# Finding the biaxial strain in the (0001) plane that gives Ta4Nb3C7 (R-3m) a chosen strain normal to the plane

The task is to find the biaxial strain in the (0001) plane at which Ta4Nb3C7 (R-3m) has a strain normal to the plane of 0.7 %, to within 0.1 %. The calculations use PBE in the unnamed plane-wave code. Only the following settings are available for runs: -2, -1, +1 and +2 %.

The run at +1 % comes first and gives -0.7 %. At this stage the value is too low. Physics helps with the next step: a crystal that is stretched in a plane usually gets thinner across it. We therefore choose -2 %, which gives 1.4 %. From a straight line through the last two points we estimate -1.0 %. The closest setting available is -1 %, giving 0.7 %. This result is close enough to the target of 0.7 %, and we stop here after three runs.